Using VASP with HSE06, we looked for the strain along [010] under uniaxial stress at which In5Sb3P2 (Imm2) attains a band gap of 0.427 eV, accepting results within 0.007 eV. The geometries used throughout were relaxed beforehand with r2SCAN, a different method from the one used for the properties. Runs are available at -1, 0, +1 and +2 % and at no other settings.

A first run at +1 % returns 0.339 eV. That falls short of the target. To find out which way the setting should move, we ran a second calculation at +2 %, which gives 0.292 eV.

A straight line through the last two runs reaches the target at about -0.9 %. The nearest available setting is -1 %, which gives 0.423 eV. The result falls within the tolerance, so this setting is the one we keep.